PBE calculations in SIESTA 5.4.2 are run one candidate at a time to find which of 10 films that contain lanthanum has an electron affinity of 0.67 eV, within 0.06 eV. Before these calculations, all structures were relaxed with PBEsol.

Each candidate's band gap, known from earlier calculations, is given in the following table.

| candidate | crystal structure | film | band gap (eV) |
|---|---|---|---|
| La3YO6(010) | Cm | 7.7 Å | 3.4 |
| NaLaS2(110) | I4_1/amd | 8.1 Å | 2.4 |
| La2O3(0001) | P-3m1 | 12.1 Å | 4.1 |
| SrLaGaO4(100) | I4mm | 5.8 Å | 2.3 |
| KLaHf2O6(100) | I-42m | 11.4 Å | 3.8 |
| LaClO(100) | P4/nmm | 6.1 Å | 4.0 |
| LaAlH6(11-20) | R-3m | 16.1 Å | 2.2 |
| La2SO6(001) | C2/c | 4.0 Å | 4.8 |
| BaLa2ZrO6(001) | P2_1/c | 12.0 Å | 3.0 |
| Ba2LaNbO6(010) | C2/m | 12.1 Å | 3.0 |

In earlier results for films that contain lanthanum, crystals with a larger band gap mostly show a smaller electron affinity, and the candidates are chosen accordingly.

1. The search begins with KLaHf2O6(100), which gives 1.85 eV.
2. Since the result is too high, La2SO6(001) is chosen for its larger band gap (4.8 eV). It gives 0.35 eV.
3. Since the result is too low, La2O3(0001) is chosen for its smaller band gap (4.1 eV). It gives 1.30 eV.

The search ends without a match. Based on the results so far and the rule guiding the search, the wanted crystal should have a band gap between 4.1 eV and 4.8 eV, but none of the untried candidates falls in that range. The closest result was that of La2SO6(001), at 0.35 eV.